A search among crystals of four elements for a given effective electron mass

The goal was to identify which of 13 crystals of four elements has an effective electron mass of 0.41 mₑ to within 0.02 mₑ. For this purpose, the effective electron mass was calculated with PBE in GPAW, one candidate after another.

Earlier calculations provide the band gap for each candidate, and these values are collected in the following table.

```
candidate     structure  band gap (eV)
InTl2AuCl6        P-3m1            2.1
MgZn2CdS4            Pm            1.9
Rb2CdHgF6         Fm-3m            1.8
Bi4PClO4           C2/m            0.5
Mg5Cd3Se3S5          Cm            1.8
BaSrZr2O6          Pmma            3.2
Cs2Au2Br3Cl3       Fmm2            0.9
Cs2SnPbI6        Pmn2_1            2.2
Na4NbSbAs4         I222            1.2
LaYAl2O6          I-42m            3.7
CdSi2PbO7            C2            1.1
Cs2GePbI6          P4/m            1.0
Zn8TeSe2S5           Pm            0.8
```

For crystals of four elements, a larger band gap has mostly been found alongside a larger effective electron mass in earlier results, which informed the order in which candidates were examined. The search started with Zn8TeSe2S5, whose effective electron mass comes out as 0.14 mₑ. The value falls short of the target, and we therefore selected Rb2CdHgF6, whose band gap of 1.8 eV is larger. Its calculation gives 0.41 mₑ. Its value matches the target of 0.41 mₑ within the tolerance, so this is the crystal that was sought.